## Searching among films with (11-20) faces that contain bismuth for a set value of work function

The goal is to find, among 10 films with (11-20) faces that contain bismuth, a crystal with a work function of 4.43 eV. A deviation of 0.03 eV is accepted. The work function of each candidate is computed separately with PBEsol in VASP.

The mean nearest-neighbour distance of each candidate is known from earlier calculations. The values are listed below.

```
candidate          crystal structure                     film  mean nearest-neighbour distance (Å)
CuBi(11-20)                NiAs type                    6.5 Å                               2.6539
Bi2TeSe(11-20)                  R-3m                    9.4 Å                               2.8916
BiSbTe(11-20)                   P3m1                    4.4 Å                               2.8971
InNi2AuBi(11-20)                P3m1                    6.5 Å                               2.5854
CdSnBiSb(11-20)                  R3m                    7.0 Å                               2.8159
PdPtBiSb(11-20)                 P3m1                    6.3 Å                               2.6757
Ga2InBiSb2(11-20)               P3m1                    6.7 Å                               2.6967
Y2CoAgBi2(11-20)                 R3m                    7.0 Å                               2.7021
La2BiSb(11-20)                  R-3m                    9.2 Å                               3.1505
Bi2Sb3(11-20)                      –  11 Å, Bi at the surface                               2.9127
```

For films with (11-20) faces that contain bismuth, earlier results link the mean nearest-neighbour distance and the work function. Where the mean nearest-neighbour distance is larger, the work function is mostly smaller. This guides the selection.

Candidate one is La2BiSb(11-20). Its calculated work function is 3.48 eV. The result falls short of the target. So we choose Y2CoAgBi2(11-20), whose mean nearest-neighbour distance is smaller at 2.7021 Å. Its result is 3.81 eV. The target is higher than this result. A candidate with a smaller mean nearest-neighbour distance is therefore chosen. CuBi(11-20), at 2.6539 Å, gives 4.41 eV. The tolerance is met by this crystal. The search took three runs in total.